Searching crystals of space group P-1 for a target band gap

The task is to find, among 11 crystals of space group P-1, one with a band gap of 1.7 eV, to within 0.2 eV. Each candidate needs its own PBE calculation in GPAW 26.7.0. The crystal structures were relaxed with PBEsol before these calculations. The mean atomic mass is known for all candidates and appears in the following table.

```
candidate,mean atomic mass (u)
Ca2MgSb2H4O10,26.95
Ca2MgP2H4O10,17.39
Ca2MgBi2H4O10,36.13
MgWH2O5,32.24
TiTaNbVSe8,83.70
Ir2WMoO8,66.02
TiGeSn2O8,40.49
Ca2MgAs2H4O10,22.02
Sn2Sb2Te5,124.33
MnP4,35.77
RbAuI2Br,123.23
```

For crystals of space group P-1, previous calculations show that mean atomic mass and band gap mostly move in opposite directions. A higher mean atomic mass thus points to a smaller band gap, and we choose accordingly.

1. First you compute Ca2MgSb2H4O10 and get 2.8 eV.
2. The value is too high. Next is TiGeSn2O8, whose mean atomic mass of 40.49 u is higher, and the result is 1.7 eV.

That matches the target of 1.7 eV, and the search ends after two runs.